# Adjusting biaxial strain in the (0001) plane to reach a chosen volume per atom in Ti5C2N3 (R-3m)

The question addressed is which biaxial strain in the (0001) plane gives Ti5C2N3 (R-3m) a volume per atom of 9.381 Å³ to within 0.020 Å³. The answer comes from a series of MACE-MPA-0 calculations in MACE 0.3.16. The available settings are -3, -2, -1 and 0 %, and runs at any other setting are not possible.

At -2 %, the starting point, the result is 9.513 Å³. The value obtained so far is too high. Because stretching a crystal usually gives it more volume, the search moves to -3 %, which gives 9.384 Å³. The result is within the tolerance, so the workflow accepts it and stops the search.